Picking a crystal by its effective electron mass: a look at crystals that contain tellurium

The search is for one of 10 crystals that contain tellurium with an effective electron mass of 0.182 mₑ, give or take 0.040 mₑ. Each candidate is calculated in turn with PBE in CP2K. For the geometry, an earlier relaxation with r2SCAN was used.

Previous calculations provide a starting point: the band gap of each candidate, shown here.

```
candidate	structure	band gap (eV)
CaMg3Te8	R-3	1.2
Cd6TeSe2S3	Cm	0.5
Cd6Te4SeS	P3	0.4
K3NaTe2O6	P-3	3.5
ZrTeH2O6	R-3	2.7
MgZn2Te3	Imm2	1.5
Sr2MgTeO6	Fm-3m	2.5
MgGe2TeO6	Fm-3m	2.1
Zn4Cd2Te3S3	Cm	0.5
Sr2NiTeO6	C2/m	1.0
```

Past results for crystals that contain tellurium point the way, since a larger band gap in these crystals has mostly come with a larger effective electron mass. First up is Sr2MgTeO6, and its effective electron mass is 0.369 mₑ. That is too high, so the next pick has a smaller band gap: MgGe2TeO6, at 2.1 eV. It gives 0.327 mₑ. The result is above the target, so we turn to a crystal with a smaller band gap, namely MgZn2Te3 (1.5 eV), which gives 0.113 mₑ. So the search closes without a find. To reach the target of 0.182 mₑ, the guiding rule and the numbers gathered so far call for a band gap between 1.5 eV and 2.1 eV. None of the candidates left to try sits there, and the nearest value we saw was 0.113 mₑ, for MgZn2Te3.